## A target transverse speed of sound among crystals of space group P-6m2

Which of 14 crystals of space group P-6m2 has a transverse speed of sound of 1.93 km/s, within 0.10 km/s? We calculate the transverse speed of sound with PET-OMAD-S in UPET 0.3.1, one candidate after another. We start from the known mean atomic mass of the candidates, listed below.

```json
[
  {"candidate": "Al2CuAg", "mean atomic mass (u)": 56.3},
  {"candidate": "Al3Ir", "mean atomic mass (u)": 68.3},
  {"candidate": "LaSb2As3", "mean atomic mass (u)": 101.2},
  {"candidate": "HfNbV2N4", "mean atomic mass (u)": 53.7},
  {"candidate": "ZrTaNb2N4", "mean atomic mass (u)": 64.3},
  {"candidate": "Sn2SbI", "mean atomic mass (u)": 121.5},
  {"candidate": "MgTiIn2N4", "mean atomic mass (u)": 44.7},
  {"candidate": "Mg2AlGaAu4", "mean atomic mass (u)": 116.6},
  {"candidate": "Zr3HfN4", "mean atomic mass (u)": 63.5},
  {"candidate": "Li7Zn", "mean atomic mass (u)": 14.2},
  {"candidate": "Na3Li3Sb2", "mean atomic mass (u)": 41.7},
  {"candidate": "La2Y2Si3", "mean atomic mass (u)": 77.1},
  {"candidate": "Mo2BAs", "mean atomic mass (u)": 69.4},
  {"candidate": "TiNbAlC", "mean atomic mass (u)": 44.9}
]
```

Earlier results establish a rule that holds for crystals of space group P-6m2: as the mean atomic mass rises, the transverse speed of sound mostly falls. This rule steers the search.

For the first candidate, Li7Zn, the calculation yields 2.72 km/s. Since the result is too high, the next candidate has a higher mean atomic mass. We choose Na3Li3Sb2 (41.7 u) and obtain 2.07 km/s. A straight line through the last two results crosses the target at a mean atomic mass near 47.6 u. We therefore calculate TiNbAlC, whose mean atomic mass of 44.9 u is closest, and get 4.43 km/s. For TiNbAlC, the result departs from the target despite the rule of thumb. The mean atomic mass alone does not determine the outcome. Since the result is too high, the next candidate has a higher mean atomic mass. We choose Sn2SbI (121.5 u) and obtain 1.61 km/s. A linear estimate from the last two results places the target near a mean atomic mass of 112.8 u. The nearest remaining candidate is Mg2AlGaAu4 (116.6 u), which yields 1.90 km/s. This crystal is the one the search looks for, so it ends here.